Adjusting the strain along [001] under uniaxial stress to set the minimum direct gap of AlGa2In3N6 (Cm)

To determine at which strain along [001] under uniaxial stress the minimum direct gap of AlGa2In3N6 (Cm) comes to 0.598 eV (within 0.004 eV), we performed a series of PBE calculations with Quantum ESPRESSO. Runs can be carried out only at -1, -0.5, 0, +0.5 and +1 %, with no intermediate settings.

The first run, at 0 %, gives 0.556 eV. This is too low, and since a single run does not show which direction to take, a second run was made at −0.5 %, giving 0.580 eV. A straight line through the last two runs reaches the target at about −0.88 %. The nearest available setting is −1 %, which gives 0.600 eV. This value is within the tolerance, so the search ends after three runs.